At which pressure does the change in volume per atom of SrTi2SnSe6 (P4/mmm) reach -1.959 %, within 0.300 %? Calculations with PET-OMAD-S in UPET answer this. Calculations can be done at 1.5, 3, 4.5 and 6 GPa and at no other setting.

A first calculation at 6 GPa yields -7.230 %. A value that is too low at the outermost setting leaves a single direction open. The search therefore continues with 3 GPa and obtains -3.965 %. A straight line through the two latest results crosses the target near 1.2 GPa. The closest available setting is 1.5 GPa, and it yields -2.084 %. The result lies close enough to -1.959 %, so the search stops after three runs.